Films that contain strontium: locating a target band gap

Problem: find one of 13 films that contain strontium with a band gap of 1.1 eV, allowing 0.2 eV. Calculations use PBEsol in the unnamed plane-wave code, one candidate at a time.

Earlier calculations give the following values of mean nearest-neighbour distance for the candidates.

| candidate | crystal structure | film | mean nearest-neighbour distance (Å) |
|---|---|---|---|
| SrSnS2(010) | P2_1/c | 5.8 Å | 2.667 |
| SrZnGaPt(11-20) | R3m | 8.7 Å | 2.646 |
| RbSrCO3F(11-20) | P-6m2 | 10.5 Å | 1.839 |
| BaSrCa8(110) | P4/m | 6.2 Å | 3.755 |
| SrPbF4(110) | – | 8 Å, Pb at the surface | 2.396 |
| Rb3Sr3C3S2O7F3(11-20) | – | 8 Å, S at the surface | 1.875 |
| Sr2Au2AsP(11-20) | P-6m2 | 4.4 Å | 2.625 |
| Sr2VO4(001) | I4/mmm | 18.8 Å | 2.091 |
| Sr2FeClO3(100) | P4/nmm | 5.8 Å | 2.211 |
| BaSrBiCl(110) | P4/mmm | 9.9 Å | 3.223 |
| Sr2MgB2S6(100) | C2/m | 4.8 Å | 2.078 |
| SrAlGe(11-20) | P-6m2 | 10.7 Å | 2.761 |
| SrCa4O5(010) | C2/m | 3.4 Å | 2.149 |

For films that contain strontium, earlier results indicate that the band gap is mostly smaller where the mean nearest-neighbour distance is larger. The choice of candidates follows this trend.

The first run concerns Sr2VO4(001) and gives 0.0 eV. The result falls short of the target. We therefore choose RbSrCO3F(11-20), whose mean nearest-neighbour distance is smaller (1.839 Å), and obtain 3.8 eV. A straight line through the last two results puts the target at a mean nearest-neighbour distance of about 2.018 Å. Of the remaining candidates, Sr2MgB2S6(100) comes nearest (2.078 Å). It gives 1.9 eV. Result: no crystal found. The target was 1.1 eV, and by the guiding rule the mean nearest-neighbour distance of a suitable crystal should lie between 2.078 Å and 2.091 Å. None of the candidates not yet tried has mean nearest-neighbour distance in this interval. The nearest value obtained was 1.9 eV, for Sr2MgB2S6(100).